Calculations with PBE in VASP, one candidate at a time, should find which of 16 films that contain aluminium has a work function of 4.525 eV within 0.040 eV. For each candidate, the mean nearest-neighbour distance is already known from earlier calculations:

| candidate | crystal structure | film | mean nearest-neighbour distance (Å) |
|---|---|---|---|
| AlCuRu(110) | – | 8 Å, Ru at the surface | 2.44 |
| Ti2Al3Ni5(110) | – | 10 Å, Ti at the surface | 2.48 |
| Al4Ni3Ge2(001) | – | 12 Å, Ge at the surface | 2.56 |
| ScAl2InN4(11-20) | R-3m | 4.6 Å | 2.04 |
| Al3Co(110) | P4/mmm | 3.9 Å | 2.53 |
| AlAu(010) | P2_1/m | 5.2 Å | 2.55 |
| Al6Co(010) | Immm | 9.4 Å | 2.59 |
| Al3Ni5Sn2(110) | – | 10 Å, Sn at the surface | 2.48 |
| Ti2Al3Si(010) | – | 12 Å, Si at the surface | 2.74 |
| Al2InAg3(11-20) | – | 9 Å, In at the surface | 2.77 |
| YSc2Al2N5(100) | C2/m | 4.6 Å | 1.91 |
| AlCo(001) | P2_13 | 9.2 Å | 2.39 |
| AlNi(001) | Pmmn | 5.1 Å | 2.42 |
| TiAl(11-20) | WC type | 7.2 Å | 2.75 |
| Al2CuAg(11-20) | R3m | 4.3 Å | 2.54 |
| Al2Ni7S6(10-11) | – | 12 Å, Al at the surface | 2.24 |

The choice follows a trend from earlier results for films that contain aluminium: those with a larger mean nearest-neighbour distance mostly have a smaller work function.

Starting with Ti2Al3Ni5(110), we find a work function of 4.087 eV. The result lies below the target. We therefore turn to Al2Ni7S6(10-11), whose mean nearest-neighbour distance of 2.24 Å is smaller, and obtain 5.154 eV. The last two points, on a straight line, place the target near a mean nearest-neighbour distance of 2.38 Å. We choose AlCo(001), whose mean nearest-neighbour distance of 2.39 Å comes closest, and obtain 4.505 eV. The crystal thus fulfils the condition, and the search ends after three runs.